## Identifying a crystal with a prescribed band gap among crystals of three elements

The question considered here is which of 13 crystals of three elements reaches a band gap of 3.772 eV to within 0.200 eV. Calculations in GPAW with GLLB-SC address it, candidate by candidate. The crystal structures used in these calculations had previously been relaxed with r2SCAN. Each candidate is listed below together with its mean atomic mass, which is already known.

```
candidate	mean atomic mass (u)
Ba2NCl (R-3m)	81
K3BiCl6 (Fm-3m)	54
Hf3Si3N8 (Imm2)	52
ZrHfSe4 (P2_1/m)	98
Sr3SeS2 (P-3m1)	68
Cs2TeI6 (Fm-3m)	128
TiAl2Ru (F-43m)	51
MgHCl (P6_3/mmc)	20
HfGe5N8 (R-3m)	47
Cd3Te2Se (P3m1)	112
InBO3 (R-3c)	35
TaVO5 (Pnma)	45
Zr3SiO8 (Pmmm)	36
```

Earlier results for crystals of three elements show that those with a higher mean atomic mass mostly have a smaller band gap. This tendency guides the choice of candidates here.

For TiAl2Ru, the first crystal considered, the band gap comes out as 0.962 eV. The result is below the target, which points to a crystal with a lower mean atomic mass. For InBO3, with a mean atomic mass of 35 u, the value obtained is 5.254 eV. A linear estimate from the last two results puts the target near a mean atomic mass of 41 u. The closest remaining candidate is TaVO5 (45 u), which yields 3.863 eV. With this result, the crystal sought has been found, the target of 3.772 eV having been met after three runs.